This section searches 11 crystals that contain nitrogen for a formation energy of -0.718 eV/atom, with a tolerance of 0.050 eV/atom. The calculations use rev-vdW-DF2 in Quantum ESPRESSO and proceed candidate by candidate. The table below lists the mean nearest-neighbour distance of each candidate, as known from earlier calculations.

| candidate | mean nearest-neighbour distance (Å) |
|---|---|
| B6AsN5 (R32) | 1.515 |
| ScBN2 (P-62m) | 1.633 |
| Ga3B3Sb2N4 (P3m1) | 1.960 |
| AlBN2 (Pmma) | 1.543 |
| Ge2NCl (Pmn2_1) | 2.151 |
| InAlN2 (Pmma) | 1.869 |
| GaBN2 (Pmm2) | 1.548 |
| In2B2PN3 (Pmm2) | 1.834 |
| B2AsN (Pmm2) | 1.591 |
| AlP2N3 (P-3m1) | 1.818 |
| BeSiN2 (P-6m2) | 1.689 |

Earlier results for crystals that contain nitrogen show that those with a larger mean nearest-neighbour distance mostly have a higher formation energy. This trend guides the choice of the next candidate.

For GaBN2, the first candidate, the calculation yields -0.492 eV/atom.

Too high a result points to a crystal with a smaller mean nearest-neighbour distance. The choice is B6AsN5, with 1.515 Å. It yields -0.713 eV/atom.

This lies within the tolerance. This crystal is the one that was sought.